We have 13 crystals of space group P4/mmm and want the one with a longitudinal speed of sound of 5.7 km/s, allowing 0.1 km/s. The longitudinal speed of sound is calculated with PET-OMAD-S in UPET for one candidate at a time. The following table gives the known mean atomic mass for each candidate.

| candidate | mean atomic mass (u) |
|---|---|
| RbCu4S3 | 54 |
| BaCaS2 | 60 |
| Hf2SiC | 99 |
| ReWO6 | 58 |
| MgZr2IN3 | 54 |
| MgPd | 65 |
| Sn2Pb2TeSe3 | 127 |
| GeSnS2 | 64 |
| Cs2CdPbBr6 | 106 |
| Ba2VInO6 | 54 |
| MgZnAu6 | 159 |
| Al4CuRu | 45 |
| Zn2Sn2TeSe3 | 92 |

For crystals of space group P4/mmm, a higher mean atomic mass mostly goes with a lower longitudinal speed of sound, according to earlier results. This helps us decide which candidate to try. The first candidate is Hf2SiC, and its longitudinal speed of sound comes out as 5.1 km/s. The value is too low, so we choose MgPd, which has a lower mean atomic mass of 65 u. The calculation gives 4.6 km/s. The result for MgPd is further off, although the rule of thumb said otherwise. This shows that the mean atomic mass does not tell the whole story. We go on. We need a higher result, which points to a lower mean atomic mass. Al4CuRu, with 45 u, gives 5.8 km/s. The result is within the tolerance, and this crystal is the one the search was after.